Searching over pressure for a target lattice parameter a in YScO3 (R-3c)

For YScO3 (R-3c), we look for the pressure that gives a lattice parameter a of 5.6931 Å (within 0.0070 Å). Calculations with PBE in VASP will tell us. We can only run the calculation at a fixed set of settings. These are 0, 2.5, 5 and 10 GPa.

We begin with a run at 0 GPa. It returns 5.7465 Å. So far the value is too high. Since pressure usually shortens the lattice parameters, the search moves to 2.5 GPa. That run gives 5.7254 Å. A linear estimate gives about 6.3 GPa. We pick 5 GPa, the closest available setting. The run gives 5.7065 Å. Right direction, too small a step. We continue to 10 GPa. There the value is 5.6738 Å. None of the settings gives a result within the tolerance. The target of 5.6931 Å is bracketed by the neighbours 5 GPa and 10 GPa. Of these, 5 GPa comes closest, with 5.7065 Å. If we join the two results by a straight line, the target sits at about 7.0 GPa.